Searching crystals that contain chlorine for a given effective electron mass

The question was which of 11 crystals that contain chlorine has an effective electron mass of 0.21 mₑ, within 0.02 mₑ. I calculated the effective electron mass one candidate at a time with PBE in ABINIT. Relaxation of the structures was done earlier, with PBEsol. I have listed the band gap for every candidate below, as known from earlier calculations.

| candidate | band gap (eV) |
|---|---|
| Cs2LiGaCl6 (R-3m) | 3.14 |
| Ca3PCl3 (Pm-3m) | 1.73 |
| LuCuNCl (P3m1) | 1.58 |
| CsInCl4 (P4_2/nmc) | 3.83 |
| Na3ClO (Pm-3m) | 2.15 |
| CsPbBrCl2 (Pmn2_1) | 3.11 |
| CuAgCl2 (P-4m2) | 0.40 |
| Na6BrClO2 (Fm-3m) | 2.07 |
| CsKPb2Cl6 (P4/mmm) | 1.97 |
| CsKInAgCl6 (F-43m) | 0.90 |
| Li5AgCl6 (P-3m1) | 3.39 |

Among crystals that contain chlorine, a larger band gap has mostly gone with a larger effective electron mass in earlier results. That steered which candidate I picked next.

The first candidate was CsPbBrCl2, and its effective electron mass came out as 0.79 mₑ. To bring the value down, I chose CuAgCl2, with a smaller band gap of 0.40 eV, and it gave 0.20 mₑ. This one fits, and the search ended after two runs.